Among 9 crystals of three elements, we seek one whose Fermi velocity is 10.05 ×10⁵ m/s, to within 0.20 ×10⁵ m/s. Runs in GPAW 26.7.0 with r2SCAN give the Fermi velocity candidate by candidate. Each candidate already has a calculated mean nearest-neighbour distance. The values are these:

<table>
<tr><th>candidate</th><th>mean nearest-neighbour distance (Å)</th></tr>
<tr><td>Co2ReGe (Heusler)</td><td>2.5450</td></tr>
<tr><td>FeNiPt2 (P3m1)</td><td>2.5635</td></tr>
<tr><td>HgRuP2 (R3m)</td><td>2.2944</td></tr>
<tr><td>LiMg2Hg (Heusler)</td><td>2.9212</td></tr>
<tr><td>Li2MgCd (F-43m)</td><td>2.9249</td></tr>
<tr><td>ScAlAu2 (Heusler)</td><td>2.8406</td></tr>
<tr><td>CdSnSe2 (P4/mmm)</td><td>2.9152</td></tr>
<tr><td>WMoC2 (R-3m)</td><td>2.1753</td></tr>
<tr><td>InIrAs (half-Heusler)</td><td>2.6758</td></tr>
</table>

Earlier results for crystals of three elements show a trend: the mean nearest-neighbour distances and Fermi velocities mostly rise together. This trend steers the choice of the next candidate.

The candidate HgRuP2 goes first and gives 3.97 ×10⁵ m/s. That is too low, so the next candidate has a larger mean nearest-neighbour distance: Li2MgCd, at 2.9249 Å. It gives 10.03 ×10⁵ m/s. The result matches the target of 10.05 ×10⁵ m/s within the tolerance. This is the crystal the search looks for.